The question is which of 11 crystals of space group P3m1 that contain phosphorus has a maximum zone-centre phonon frequency without LO shift of 350 cm⁻¹, within 20 cm⁻¹. The maximum zone-centre phonon frequency without LO shift is calculated for one candidate at a time with r2SCAN in the unnamed plane-wave code.

The mean atomic mass of each candidate is already known and is listed in the following table.

```json
[
  {"candidate": "Al3AsPN", "mean atomic mass (u)": 33},
  {"candidate": "Al4SbAs2P", "mean atomic mass (u)": 51},
  {"candidate": "Al6SbAs4P", "mean atomic mass (u)": 51},
  {"candidate": "Al5GaP6", "mean atomic mass (u)": 33},
  {"candidate": "In4SbAs2P", "mean atomic mass (u)": 95},
  {"candidate": "TaWMoP3", "mean atomic mass (u)": 92},
  {"candidate": "GaBP2", "mean atomic mass (u)": 36},
  {"candidate": "Ga4SbAs2P", "mean atomic mass (u)": 73},
  {"candidate": "B2PN", "mean atomic mass (u)": 17},
  {"candidate": "Ga3SbAsP", "mean atomic mass (u)": 73},
  {"candidate": "Al2GaInP4", "mean atomic mass (u)": 45}
]
```

For crystals of space group P3m1 that contain phosphorus, previous calculations indicate that the maximum zone-centre phonon frequency without LO shift is mostly lower where the mean atomic mass is higher. The candidates are selected on this basis.

The first calculation, for Al3AsPN, yields a maximum zone-centre phonon frequency without LO shift of 683 cm⁻¹. This is too high, so a crystal with a higher mean atomic mass is taken next: Ga4SbAs2P, with a mean atomic mass of 73 u. It gives 360 cm⁻¹. With this result the search among the crystals is complete, after two runs.